The density of ZrTiPd2Sn2 (P-4m2) is to be brought to 8.47 g/cm³ (tolerance 0.02 g/cm³) by varying the pressure. Each run uses PBEsol in Quantum ESPRESSO 7.5. Only the following settings are open for runs: 0, 2, 4 and 6 GPa.

At 4 GPa the first run gives 8.36 g/cm³.

Current value: too low. Since pressure raises the density, the next setting is 6 GPa. Result: 8.46 g/cm³.

That meets the target 8.47 g/cm³ within tolerance. Search stopped after two runs.